### Finding the pressure at which B2AsN (P-4m2) reaches a set density

For B2AsN (P-4m2) I look for the pressure that brings the density to 4.85 g/cm³, give or take 0.01 g/cm³, using PET-OMat-S in UPET 0.3.1. My calculations are restricted to 0, 3, 6 and 9 GPa, so the answer has to come from those runs.

I start at 0 GPa, which gives 4.71 g/cm³.

The value so far is too low. Since pressure raises the density, I moved to 6 GPa, which gives 4.86 g/cm³.

The result matches the target of 4.85 g/cm³ closely enough, so I end the search.